The search covers 12 crystals that contain nitrogen, with the goal of a Debye temperature of 765.26 K within 20.00 K. One candidate at a time is calculated with PET-MAD-S 1.6, run in UPET. The mean atomic mass is already known for each candidate and is listed in the following table.

| candidate | mean atomic mass (u) |
|---|---|
| Y2Sc3N5 (C2/m) | 38.3 |
| ScAl2InN4 (Pm) | 33.7 |
| ZnCdC2N4 (R-3m) | 32.2 |
| Zr2HfTiN4 (C2/m) | 58.1 |
| La2VMoN4 (P-6m2) | 60.1 |
| Nb6CN5 (P2/m) | 53.3 |
| Sc2AlN3 (Immm) | 26.5 |
| Mg2SiGeN4 (Pc) | 25.7 |
| Nb2WCN2 (C2) | 68.3 |
| ZrHfCN (P3m1) | 73.9 |
| Al2In4As5N (Cm) | 75.2 |
| TiNbCN (C2/m) | 41.7 |

Earlier results for crystals that contain nitrogen show that those with a higher mean atomic mass mostly have a lower Debye temperature. This trend guides the choice of the next candidate.

We begin with Nb6CN5, for which the calculation gives 517.51 K. The result lies below the target, so the next choice is Mg2SiGeN4, with a lower mean atomic mass of 25.7 u. This gives 761.77 K. That value is close enough to the target of 765.26 K, so this crystal is the one sought.